# Screening crystals of space group Immm for a crystal with a given volume per atom

Using MACE-MPA-0 in MACE 0.3.16, we compute the volume per atom of 13 crystals of space group Immm one by one until a candidate reaches 29.68 Å³ within 0.80 Å³.

For every candidate, the mean atomic mass is already known and appears in the table below.

```json
[
  {"candidate": "TaNbAl2O8", "mean atomic mass (u)": 38.0},
  {"candidate": "Zr2TiSe6", "mean atomic mass (u)": 78.2},
  {"candidate": "FePb2O3", "mean atomic mass (u)": 86.4},
  {"candidate": "Ge2PbTe3", "mean atomic mass (u)": 122.5},
  {"candidate": "Zr2HfSe6", "mean atomic mass (u)": 92.8},
  {"candidate": "Rh2Ir", "mean atomic mass (u)": 132.7},
  {"candidate": "SiGeSn2O8", "mean atomic mass (u)": 38.8},
  {"candidate": "MoB4", "mean atomic mass (u)": 27.8},
  {"candidate": "Ir3SnO8", "mean atomic mass (u)": 68.6},
  {"candidate": "CoNi4Si10", "mean atomic mass (u)": 38.3},
  {"candidate": "TiSi2", "mean atomic mass (u)": 34.7},
  {"candidate": "HgPb2TeSe2", "mean atomic mass (u)": 150.1},
  {"candidate": "Hf3CN2", "mean atomic mass (u)": 95.9}
]
```

We select candidates using earlier results for crystals of space group Immm, in which a higher mean atomic mass mostly accompanies a larger volume per atom.

For Zr2HfSe6, the first candidate, the calculation gives 23.25 Å³. The result lies below the target, which points to Ge2PbTe3 with its higher mean atomic mass of 122.5 u. It yields 30.02 Å³. The value matches the target of 29.68 Å³ within the tolerance, so this crystal ends the search after two runs.